Reaching a target band gap in AlSb (zinc blende) by varying the pressure

This study searches for the pressure that brings the band gap of AlSb (zinc blende) to 1.07 eV, to within 0.01 eV, using PBEsol calculations in VASP. Runs can be performed at 0, 2, 4 and 6 GPa, and at no settings in between.

The first run, at 0 GPa, gives 1.13 eV. The opening run sat at one end of the available settings, and the value it produced was too high. The remaining candidates all lie on one side, so 4 GPa comes next. Its result is 1.02 eV.

From the last two runs, a linear estimate puts the target at about 2.2 GPa. The closest setting available is 2 GPa, and there the result is 1.07 eV. Since this falls within the tolerance, the search is finished.

Each run mentioned above appears in the table that follows, in the order in which it was performed.

```
pressure (GPa)  band gap (eV)
0                        1.13
4                        1.02
2                        1.07
```